**Search among crystals of two elements by minimum direct gap**

Among 9 crystals of two elements, the aim is a minimum direct gap of 2.7 eV within 0.1 eV. Candidates are calculated one after another with WC in FLEUR MaX-R8.1. Geometries come from an earlier relaxation with PBE.

Known values of mean atomic mass for all candidates:

```
candidate,structure,mean atomic mass (u)
YN,P6_3/mmc,51.5
MgO,wurtzite,20.2
GaP,zinc blende,50.3
Ta2O5,Cmmm,63.1
AgI,rock salt,117.4
GeTe,R3m,100.1
CdF2,fluorite,50.1
SiGe,Cm,50.4
BN,wurtzite,12.4
```

For crystals of two elements, earlier results point to a trend: a higher mean atomic mass mostly comes with a smaller minimum direct gap. The choice of candidates follows it.

1. The search begins with CdF2, which gives 3.3 eV.
2. This is too high, so a crystal with a higher mean atomic mass comes next: Ta2O5, whose mean atomic mass is 63.1 u. It gives 2.8 eV.

With this crystal found, the search is complete after two runs.